# Searching films that contain chromium for a target net spin moment per atom

Using VASP 6.6.1 with PBE, we go through 12 films that contain chromium, one at a time, to find a net spin moment per atom of 0.31 μB within 0.05 μB. Earlier calculations give the mean nearest-neighbour distance of each candidate, listed below.

| candidate | crystal structure | film | mean nearest-neighbour distance (Å) |
|---|---|---|---|
| Ti2CrN3(110) | – | 9 Å, Cr at the surface | 1.9868 |
| CrSb(10-10) | – | 10 Å, Sb at the surface | 2.7271 |
| YCrO3(100) | Pnma | 11.2 Å | 2.0084 |
| NbCrO4(110) | I4_1md | 9.4 Å | 1.9001 |
| CrAgO2(10-10) | R-3m | 4.4 Å | 1.9373 |
| CrO2(100) | P4_2/mnm | 6.7 Å | 1.8388 |
| CrSe(10-10) | NiAs type | 13.1 Å | 2.6361 |
| CrFeCoSi(110) | F-43m | 4.0 Å | 2.3596 |
| Li2CrO3(001) | C2/c | 4.7 Å | 1.8354 |
| Zn2CrTe3(010) | Imm2 | 13.2 Å | 2.6448 |
| Cr3Sb2As(10-10) | – | 10 Å, As at the surface | 2.6555 |
| TiCrO4(010) | Cmmm | 6.5 Å | 1.8545 |

In earlier results for films that contain chromium, mean nearest-neighbour distance and net spin moment per atom mostly rise together: a larger mean nearest-neighbour distance tends to mean a larger net spin moment per atom. We start with Cr3Sb2As(10-10), whose net spin moment per atom comes out as 1.48 μB. We need to come down, so we try a smaller mean nearest-neighbour distance: NbCrO4(110) at 1.9001 Å, which gives 0.50 μB. That is too high, so the next candidate should have a smaller mean nearest-neighbour distance: Li2CrO3(001), with 1.8354 Å. It gives 0.33 μB. That is a hit: Li2CrO3(001) gives 0.33 μB, close enough to 0.31 μB, found after three runs.